Our task is to find the pressure that brings the density of Ti2CuAuSi4 (P-4m2) to 7.09 g/cm³, within 0.03 g/cm³. Each trial is a calculation with PBEsol, run in the unnamed code. Runs can only be made at 0, 5, 10 and 15 GPa.

A first calculation at 15 GPa gives 7.48 g/cm³. Here the result is too high. Since pressure raises the density, we can tell where to look rather than guess. The next run uses 5 GPa, and it yields 7.09 g/cm³. That is close enough to 7.09 g/cm³, and we can stop here.